## Which pressure gives InN (rock salt) the density we want?

At which pressure does the density of InN (rock salt) reach 8.40 g/cm³, to within 0.03 g/cm³? Calculations with PBE in CP2K 2026.2 can answer that. The search is confined to 0, 3, 6 and 12 GPa, as these are the only settings at which runs can be made.

To begin with, a calculation at 0 GPa yields 8.09 g/cm³. The result so far is too low, and physics points the way: pressure raises the density. Moving accordingly to 6 GPa gives 8.38 g/cm³. That meets the target within the tolerance, so no further runs are needed.